At what pressure does CuAgCl2 (R3m) have a lattice parameter a of 3.749 Å, within 0.020 Å? PBE runs in Quantum ESPRESSO 7.5 are used to find out. The available settings are 0, 1.5, 3 and 6 GPa, and nothing in between can be run.

Run one: 0 GPa, giving 3.932 Å. Because pressure usually shortens the lattice parameters, a value that is too high calls for a move toward 1.5 GPa. There the result is 3.850 Å. The last two results, joined by a straight line, point to about 3.3 GPa. At 3 GPa, the closest setting, the value is 3.758 Å. Close enough to 3.749 Å. The search stops after three runs.